## A crystal with a set maximum atomic spin moment among crystals of two elements

Goal: find among 9 crystals of two elements one with a maximum atomic spin moment of 1.757 μB within 0.080 μB. Candidates are calculated one after another using LDA in SIESTA. Before these calculations, the geometries were relaxed with PBE.

Table of densities of states near the Fermi level, one per candidate, from earlier calculations:

| candidate | structure | DOS within 0.2 eV of the Fermi level (states/eV per atom) |
|---|---|---|
| NiPd | P-3m1 | 2.05 |
| Fe3Co | Cmmm | 0.85 |
| CoRh | P4/mmm | 1.32 |
| VAg3 | Cu3Au type | 0.74 |
| Mn2Au | I4/mmm | 0.75 |
| Fe2O3 | R-3c | 0.90 |
| NiPd5 | P-3m1 | 1.93 |
| FeCo | Cmmm | 0.99 |
| Co2Pd | C2/m | 1.11 |

Among crystals of two elements, a higher density of states near the Fermi level mostly goes with a smaller maximum atomic spin moment. This is known from earlier results. The search uses it to pick candidates. The search starts with NiPd5, which gives 0.876 μB. Too low. So the next pick has a lower density of states near the Fermi level. CoRh, with 1.32 states/eV per atom, gives 1.663 μB. By a straight line through the last two points, the target lies at a density of states near the Fermi level of about 1.25 states/eV per atom. The next pick is Co2Pd (1.11 states/eV per atom), which gives 1.756 μB. The target was 1.757 μB. This crystal meets it. No further candidates are needed.